Which of 10 crystals of space group P-3m1 reaches a Fermi velocity of 4.241 ×10⁵ m/s, within 0.300 ×10⁵ m/s? To answer this, I computed the Fermi velocity of one candidate at a time with LDA in VASP. The structures used here had been relaxed with PBEsol in advance.

The candidates and their known mean atomic masses are shown in the table below.

```
candidate  mean atomic mass (u)
CrPtTe2                     126
Nb2CN                        53
MnFeTe2                      91
CuAuSn2                     124
LiAuSn2                     110
TiCrSb2                      86
CuAu2                       152
MnPdTe2                     104
HfTiN2                       64
TiCrSe2                      64
```

Within crystals of space group P-3m1, earlier calculations show that the Fermi velocity mostly rises together with the mean atomic mass, such that a higher mean atomic mass means a higher Fermi velocity. The search followed this trend.

1. The first candidate was LiAuSn2, for which I obtained a Fermi velocity of 9.859 ×10⁵ m/s.
2. This is too high, so I turned to a crystal with a lower mean atomic mass: HfTiN2, whose mean atomic mass is 64 u. It gave 4.249 ×10⁵ m/s.

The crystal thus meets the criterion, and the search was complete after two runs.